This brief records a search among 11 crystals of space group P3m1 for a longitudinal speed of sound of 7.39 km/s (tolerance 0.10 km/s). Each candidate is calculated in turn with UPET at the PET-OMat-S level. Earlier calculations provide the mean nearest-neighbour distance for every candidate, as given in the following table.

```json
[
  {"candidate": "TiCrN", "mean nearest-neighbour distance (Å)": 1.9983},
  {"candidate": "Ta3NbC2", "mean nearest-neighbour distance (Å)": 2.1938},
  {"candidate": "Co10NiAg", "mean nearest-neighbour distance (Å)": 2.4573},
  {"candidate": "Co5Ir5Ru2", "mean nearest-neighbour distance (Å)": 2.5576},
  {"candidate": "AlCuAg2", "mean nearest-neighbour distance (Å)": 2.6389},
  {"candidate": "TiVC", "mean nearest-neighbour distance (Å)": 2.0604},
  {"candidate": "Hf2TaSiC2", "mean nearest-neighbour distance (Å)": 2.3301},
  {"candidate": "AlNiCu", "mean nearest-neighbour distance (Å)": 2.4801},
  {"candidate": "CoNiCu2", "mean nearest-neighbour distance (Å)": 2.4824},
  {"candidate": "AlCo5Ag6", "mean nearest-neighbour distance (Å)": 2.6369},
  {"candidate": "CdSnTeSe", "mean nearest-neighbour distance (Å)": 2.8121}
]
```

Among crystals of space group P3m1, a larger mean nearest-neighbour distance has in earlier results mostly gone together with a lower longitudinal speed of sound. The search makes use of this tendency.

For the first candidate, Co5Ir5Ru2, the longitudinal speed of sound comes out as 5.17 km/s. Being too low, the last result points to a smaller mean nearest-neighbour distance. TiVC, with 2.0604 Å, is calculated next and gives 7.04 km/s. The result is too low, so a crystal with a smaller mean nearest-neighbour distance is taken next: TiCrN, with a mean nearest-neighbour distance of 1.9983 Å. It gives 7.34 km/s. This is the crystal that was sought, and the search ends here.